Among 12 crystals of space group P6_3mc that contain carbon, one with a bulk modulus of 106.2 GPa is wanted. Results within 4.0 GPa count as a match. The bulk modulus comes from PET-OMat-S calculations in UPET, done for one candidate after another.

The next table shows one value per candidate. It is the volume per atom, taken from earlier calculations.

```
candidate,volume per atom (Å³)
Ti2AlMoC2,12.48
Si2GeC3,11.03
VSbC2,14.32
Si2PbC3,12.99
Si2SnC3,12.39
MoGe2C3,12.51
NbAlC2,13.35
GePb3C2,23.48
In5C3N,17.22
TaSiC2,12.40
MoSi2C3,11.23
VAlC2,11.82
```

We use a trend to guide the search. For crystals of space group P6_3mc that contain carbon, earlier results link a larger volume per atom to a lower bulk modulus in most cases. For the first run, I chose VAlC2. Its calculated bulk modulus is 156.6 GPa. The last result is above the target. So I looked for a larger volume per atom. VSbC2 has a volume per atom of 14.32 Å³ and gives 107.9 GPa. The result lies within the tolerance. This crystal is the answer, found after two runs.